# Screening of crystals that contain aluminium for a specified band gap

Using PBE in GPAW, we calculated the band gap for one candidate at a time in order to find which of 11 crystals that contain aluminium reaches 1.091 eV within 0.100 eV. All calculations were carried out on structures relaxed beforehand with PBEsol. The following table gives the known mean atomic mass of each candidate.

| candidate | structure | mean atomic mass (u) |
|---|---|---|
| Al2GaAs3 | P3m1 | 58.1 |
| Al2BiAs | P3m1 | 84.5 |
| NbAlO4 | P2_1/c | 30.6 |
| AlGa3Ag4Te4Se4 | C2 | 93.4 |
| MgAlPO5 | P2_1/c | 20.3 |
| Y2AlGaN4 | P2/m | 41.3 |
| ScAl2In3N6 | P3m1 | 44.0 |
| Al2Ga2As3P | Amm2 | 56.1 |
| Al2CuIr | P6_3mc | 77.4 |
| AlGa2InO6 | R3 | 37.7 |
| Al2Ga4Sb3As3 | Cm | 76.9 |

Among crystals that contain aluminium, earlier results show that a higher mean atomic mass generally goes with a smaller band gap. This trend guided the choice of candidates. The initial candidate was MgAlPO5, whose band gap came out at 5.103 eV. Since the value was too high, Al2CuIr was calculated next, its mean atomic mass of 77.4 u being higher. The result was 0.000 eV. Fitting a straight line to the last two results suggests a mean atomic mass of roughly 65.2 u. Al2GaAs3, at 58.1 u, is the closest of the candidates left and gave 1.166 eV. As the value lies within the tolerance, this is the crystal sought, found after three runs.